The question here is the strain along [100] under uniaxial stress at which the mean nearest-neighbour distance of Ga2In2SbP3 (Amm2) comes to 2.4879 Å, within 0.0006 Å. It is answered by calculations with MACE-MPA-0 in MACE 0.3.16. Calculations can be done at -2.4, -1.6, -0.8 and 0 % and at no other setting.

The first value, obtained at 0 %, is 2.4920 Å. It is known that stretching a crystal usually moves its atoms apart. With the current value too high, the search continues at -0.8 %, which yields 2.4877 Å. This agrees with 2.4879 Å to within the tolerance, and the search is complete.